### A crystal with the target volume per atom among crystals that contain manganese

I looked for a crystal among 15 crystals that contain manganese whose volume per atom is 15.5 Å³, allowing 0.3 Å³ either way, using PBE+U in VASP 6.6.1 on one candidate at a time.

I already have the mean atomic mass for all candidates, as follows.

```
candidate    structure  mean atomic mass (u)
Mg2MnGaO5         Ima2                    28
MnTl6O4         P6_3mc                   122
Cs2VMnF8          P2/c                    44
Mn4GeO7           P6_3                    34
Li6Mn2CoO6        C2/c                    20
SrVMn2O6          C2/m                    34
SrMn2P2O8          P-3                    30
CaMnB3O7          Cmme                    20
K3Mn2FeO6          P-1                    32
K2MnNiF7          Imma                    30
Cs2Mn2In2O7      P-31m                    55
MnPbF5            C2/c                    51
SrCaMn4O8         Immm                    34
Mn2Ni3O8          C2/m                    32
V2MnCu2O8          P-1                    32
```

Among crystals that contain manganese, a higher mean atomic mass has mostly gone with a larger volume per atom in earlier results, so I let that guide which candidate to try.

Starting with Mn2Ni3O8, I obtain a volume per atom of 10.2 Å³. That is too low, so I take a crystal with a higher mean atomic mass: Cs2Mn2In2O7, with 55 u. It gives 15.6 Å³. I stopped here, since this crystal fits the target of 15.5 Å³.